## Crystals of two elements: locating a crystal with a prescribed transverse speed of sound

From 13 crystals of two elements, a crystal with a transverse speed of sound of 4.589 km/s, within 0.100 km/s, was sought. Each candidate was calculated individually with PBE+D3(BJ) in CP2K.

The mean atomic mass was already known for every candidate and is listed below.

```
candidate           mean atomic mass (u)
InP (zinc blende)                  72.90
AgS (zinc blende)                  69.97
CdSe (rock salt)                   95.69
Li3Ag (P6_3/mmc)                   32.17
InP (wurtzite)                     72.90
LiPb (CsCl type)                  107.07
AlP (zinc blende)                  28.98
BAs (zinc blende)                  42.87
CdSe (zinc blende)                 95.69
AlP (wurtzite)                     28.98
GaP (zinc blende)                  50.35
SrAu2 (P6/mmm)                    160.52
Tl2Te5 (I4/m)                     149.54
```

For crystals of two elements, previous results indicated that a higher mean atomic mass was mostly accompanied by a lower transverse speed of sound. This trend was used to choose the next candidate.

The first candidate was CdSe (rock salt), for which the transverse speed of sound came out as 2.154 km/s.

As the last result was too low, the search moved to a lower mean atomic mass and took AlP (zinc blende) (28.98 u), giving 4.535 km/s.

This matched the target of 4.589 km/s within the tolerance, so this crystal was the one being looked for.